At which biaxial strain in the (0001) plane does the mean nearest-neighbour distance of SiGe2Pb (P3m1) reach 2.5587 Å, within 0.0009 Å? Calculations with PBE in GPAW should answer this. The available settings are -1.6, -0.8, 0, +0.8 and +1.6 %, and no others.

We start at -1.6 % and get 2.5447 Å. So far the result is too low. We know that stretching a crystal usually moves its atoms apart. That points to 0 %, which gives 2.5529 Å.

Drawing a straight line through the last two results gives roughly +1.13 %. The nearest setting we can use is +0.8 %, and it gives 2.5581 Å. Close enough to the target of 2.5587 Å. The search ends after three runs.